## Searching among crystals that contain cadmium for a given effective electron mass

One at a time, 9 crystals that contain cadmium are calculated with PBE+D3(BJ) in CP2K 2026.2 until one has an effective electron mass of 0.048 mₑ, within 0.008 mₑ. Before these calculations, all structures had been relaxed with PBEsol.

For each candidate, the minimum direct gap is known from earlier calculations:

```
candidate,minimum direct gap (eV)
Mg2Cd2HgSe5 (R3m),0.5
ZnCd7Se8 (P3m1),0.7
MgZn2CdO4 (Cm),0.9
ZnCdHgTe3 (P3m1),0.3
Cs2CdTe2O6 (R-3m),3.6
Zn2CdHgTe4 (I-4),0.6
CdZnS2 (Pm),1.4
Mg2ZnCdO4 (R-3m),1.8
Zn3Cd2HgTe6 (P3m1),0.4
```

The choice is guided by earlier results for crystals that contain cadmium: where the minimum direct gap is larger, the effective electron mass is mostly larger as well. For Mg2Cd2HgSe5, the first candidate, the effective electron mass is 0.067 mₑ. The value is too high, so Zn3Cd2HgTe6 is tried next for its smaller minimum direct gap of 0.4 eV. It gives 0.049 mₑ. This is the crystal that was looked for, and the search ends.